## The minimum direct gap of WMoTe2Se2 (P3m1) as a function of biaxial strain in the (0001) plane

Using RPBE in GPAW, we search for the biaxial strain in the (0001) plane that gives WMoTe2Se2 (P3m1) a minimum direct gap of 0.244 eV, within a tolerance of 0.009 eV. The geometries come from an earlier relaxation with rVV10. Calculations can be done at 0, +0.75, +1.5 and +2.25 % and at no other settings.

A first run at 0 % comes out at 0.418 eV. We started at the edge of the range and landed too high. From here the search can only go one way, so we try +0.75 %. This gives 0.353 eV. From a linear estimate, the target should lie near +2.01 %. The closest setting available is +2.25 %, giving 0.243 eV. This is within the tolerance, and no further runs are needed.